### Search among crystals of space group Cmmm for a target Young's modulus

Among 14 crystals of space group Cmmm, one with a Young's modulus of 125 GPa (tolerance 7 GPa) is sought. Candidates are calculated one by one using SevenNet-0 in SevenNet 0.13.0.

The formation energy of each candidate is known from earlier calculations and is listed below.

<table>
<tr><th>candidate</th><th>formation energy (eV/atom)</th></tr>
<tr><td>ZrHfCo4Si4</td><td>−0.8125</td></tr>
<tr><td>ZrHfS2O2</td><td>−2.3752</td></tr>
<tr><td>YRu2ReSi2</td><td>−0.5710</td></tr>
<tr><td>MnCu3</td><td>0.1452</td></tr>
<tr><td>YbPd3Pt2</td><td>−0.5200</td></tr>
<tr><td>NbBiO4</td><td>−1.9757</td></tr>
<tr><td>HfGe2SnO8</td><td>−2.0854</td></tr>
<tr><td>Hf3NbO8</td><td>−3.1860</td></tr>
<tr><td>TiSiO4</td><td>−2.8146</td></tr>
<tr><td>MgNb2O6</td><td>−2.5994</td></tr>
<tr><td>Fe2CoNi2Pt3</td><td>−0.1104</td></tr>
<tr><td>GeSnO4</td><td>−1.6375</td></tr>
<tr><td>Al3CoRu2</td><td>−0.6754</td></tr>
<tr><td>Ge3SnSe4</td><td>−0.2528</td></tr>
</table>

Earlier results for crystals of space group Cmmm show that those with a higher formation energy mostly have a lower Young's modulus. This guides the choice of candidates.

The search begins with Ge3SnSe4, for which the result is 87 GPa.

Below target. The next candidate, ZrHfCo4Si4, has a lower formation energy of −0.8125 eV/atom and returns 151 GPa.

The last two results, joined by a straight line, point to a formation energy of roughly −0.5851 eV/atom. Next: YRu2ReSi2 (−0.5710 eV/atom), result 135 GPa.

A straight line through the last two results puts the target at a formation energy of about −0.4201 eV/atom. Of the remaining candidates, YbPd3Pt2 (−0.5200 eV/atom) is nearest. It gives 130 GPa.

The value agrees with 125 GPa within tolerance, which identifies this crystal as the one being searched for.